We wanted to find the biaxial strain in the (010) plane at which NiAu2Pd2Pt3 (Fmm2) had a volume per atom of 15.03 Å³, give or take 0.01 Å³. For that we ran EAM in LAMMPS 22 Jul 2025. Only the settings 0, +0.75, +1.5 and +2.25 % are admissible for the calculations.

We started at 0 % and got 14.94 Å³. Since stretching a crystal usually gives it more volume, and our value was too low, we went to +1.5 % next. It came out at 15.13 Å³. The linear estimate from the last two runs put the target at about +0.71 %, so we went to +0.75 %, the nearest available setting. That gave 15.03 Å³. That fell inside the tolerance, and we were done after three runs.